We look for the share of Pb replaced by Hf at which PbO2 (rutile) has a volume per atom of 13.512 Å³, within 0.080 Å³, and run r2SCAN calculations in the unnamed code to find it. A run is possible at 0, 25, 50 and 75 %, and at no setting in between or beyond.

Starting at 25 %, the calculation gives 13.673 Å³. Too high, but one run leaves the direction unknown. We therefore run at 0 %, which yields 14.102 Å³.

The last step goes the wrong way, so the next run moves to the other side, at 50 %. It gives 13.294 Å³. No setting meets the target. The results at 25 % and 50 %, two neighbouring settings, bracket 13.512 Å³, but neither lies within the tolerance. The closest is 25 %, with 13.673 Å³, and a straight line between the two results reaches the target at about 36 %.